For CaHfO3 (cubic perovskite), I need the pressure that brings the band gap to 3.63 eV, within 0.01 eV. The runs use PBEsol in VASP. Runs are possible at 0, 3, 6, 9 and 12 GPa only.

First run, at 3 GPa: 3.65 eV. The value is too high, and one run gives no direction. Second run at 9 GPa: 3.70 eV. From a straight line through the last two runs: about 0.6 GPa. Next run at 0 GPa, the closest I can use. Result: 3.63 eV. That meets the target of 3.63 eV, and I end the search.